We calculate the longitudinal speed of sound of 11 crystals of space group P6_3/mmc one after another, with PBEsol in the unnamed code, until one lands within 0.20 km/s of 8.74 km/s.

Earlier calculations give the mean nearest-neighbour distance of each candidate:

```
candidate,mean nearest-neighbour distance (Å)
Zr2SnC,2.4901
C,1.5344
BaTiO3,2.1267
Ti2Zn,2.6186
Ti2InGe,2.6015
Hf2GaC,2.4173
HfNbN2,2.2173
GaCuO2,1.8781
MoN,2.1456
YGaPt2,2.6868
MnPtGe,2.5581
```

The choice follows a trend seen in earlier results for crystals of space group P6_3/mmc. Those with a larger mean nearest-neighbour distance mostly have a lower longitudinal speed of sound.

1. The first calculation treats C and yields 18.10 km/s.
2. The value is too high. Next comes Hf2GaC, with a larger mean nearest-neighbour distance of 2.4173 Å, and it gives 5.06 km/s.
3. The linear estimate from the last two results is a mean nearest-neighbour distance of about 2.1681 Å. The nearest remaining candidate is MoN, at 2.1456 Å, which gives 8.63 km/s.

That is within the tolerance, so this crystal is the one sought. The search stops here.